Tuning the mean nearest-neighbour distance of VMoN2 (P4/mmm) by pressure

The aim is to find the pressure at which the mean nearest-neighbour distance of VMoN2 (P4/mmm) reaches 2.115 Å, within 0.001 Å. This is determined by calculations with PET-OMat-S in UPET 0.3.1. Results may be obtained at 0, 3, 6 and 9 GPa, but not at intermediate or other settings.

A first calculation at 6 GPa gives a value of 2.103 Å. At this stage the result was too low. It is known that pressure usually brings the atoms closer together. Accordingly, the search moved to 3 GPa, where the calculated value was 2.109 Å. A linear estimate from the last two runs places the target near 0.0 GPa. The closest available setting is 0 GPa, which gives 2.115 Å. This satisfies the tolerance. In total the search comprised three runs.

The following table gives all runs in order of execution.

```
pressure (GPa),mean nearest-neighbour distance (Å)
6,2.103
3,2.109
0,2.115
```